### Finding the biaxial strain in the (001) plane that gives SiGeSn2O8 (Pmmm) a chosen mean nearest-neighbour distance

The goal is the biaxial strain in the (001) plane at which SiGeSn2O8 (Pmmm) has a mean nearest-neighbour distance of 1.917 Å, to within 0.001 Å. Each run uses PBEsol in Quantum ESPRESSO 7.5. Calculations can be done for -1, -0.5, 0, +0.5 and +1 % and for no other setting.

The first run, at 0 %, gives 1.906 Å. The value so far is too low. Since stretching a crystal usually moves its atoms apart, the next setting is +0.5 %. It gives 1.912 Å. A straight line through the last two runs reaches the target near +0.92 %. The nearest available setting is +1 %, which gives 1.917 Å. This is within the tolerance. The search ends.